The task is to find, among 12 films that contain germanium, one with an ionisation energy of 6.4 eV, to within 0.1 eV. Each candidate needs its own HSE06 calculation in the unnamed code. The table below lists the band gap of each candidate, taken from earlier calculations.

| candidate | crystal structure | film | band gap (eV) |
|---|---|---|---|
| ZrGe2O6(11-20) | P-31m | 9.8 Å | 5.42 |
| Zn2GeSnAs4(100) | I-4 | 8.6 Å | 0.61 |
| GeN2(001) | Pa-3 | 7.0 Å | 2.18 |
| GeSn4Te5(100) | I4 | 4.9 Å | 0.86 |
| Ag2GeTeS2(010) | Imm2 | 17.8 Å | 1.08 |
| Ca2Ge3O8(110) | C2/m | 15.4 Å | 4.87 |
| HfGeO4(101) | I4_1/a | 8.8 Å | 5.01 |
| SrGeF6(110) | Fm-3m | 5.9 Å | 7.55 |
| ZnGeO3(100) | Pnma | 5.1 Å | 3.14 |
| K2Ge2Pb2O7(10-10) | P-3 | 10.0 Å | 3.62 |
| CdGeN2(010) | Pna2_1 | 13.7 Å | 2.14 |
| MgGeO3(10-11) | R-3 | 4.1 Å | 4.45 |

Past results for films that contain germanium guide the search. In these crystals a larger band gap mostly means a higher ionisation energy.

For ZnGeO3(100), the first candidate, you obtain 7.3 eV.

The value is too high. Next is CdGeN2(010), whose band gap of 2.14 eV is smaller, and the result is 6.3 eV.

That matches the target of 6.4 eV, and the search ends after two runs.